For TiReSe4 (P-6m2), the pressure is to be found at which the density comes to 7.69 g/cm³ ± 0.01 g/cm³. Each setting is calculated with PBE+D3(BJ) in GPAW. We can perform runs at 0, 0.5, 1, 1.5 and 2 GPa, but at no other settings.

We begin at 0 GPa, which yields 7.54 g/cm³.

The value so far is too low. Since pressure raises the density, the next run moves to 0.5 GPa, which gives 7.61 g/cm³.

A straight line through the last two runs reaches the target at about 1.07 GPa. The nearest available setting is 1 GPa, which gives 7.69 g/cm³.

This is within tolerance: 1 GPa gives 7.69 g/cm³, close enough to 7.69 g/cm³. That concludes the search after three runs.